We look for the biaxial strain in the (0001) plane that brings the minimum direct gap of Ga5In3Se6S2 (P3m1) to 1.420 eV, with a tolerance of 0.030 eV, using r2SCAN+D3(BJ) calculations in GPAW 26.7.0. Calculations can only be run at the following settings: -1, 0, +1 and +2 %.

Starting at 0 %, we obtain 1.230 eV. That value is too low, but a single run does not show in which direction to move. A second run at −1 % gives 1.440 eV. The target of 1.420 eV is met within the tolerance, and the search ends here.